### Adjusting strain along [0001] under uniaxial stress to obtain a given band gap for W3MoS8 (P-6m2)

Using VASP 6.6.1 with r2SCAN+rVV10, I determine at which strain along [0001] under uniaxial stress the band gap of W3MoS8 (P-6m2) is 0.979 eV, to within 0.010 eV. All structures used here had first been relaxed with PBE+D3(BJ). My calculations are restricted to the settings -1.2, 0, +1.2 and +2.4 %, so I cannot evaluate any value in between.

The first run, at 0 %, gives 0.917 eV.

The result falls short of the target. To see which way to move, I make a second run at -1.2 %, which gives 0.844 eV.

From a straight line through the last two results, I expect the target near +1.0 %. At +1.2 %, the nearest setting I can use, the result is 0.979 eV.

That meets the target of 0.979 eV within the tolerance, and the search ends after three runs.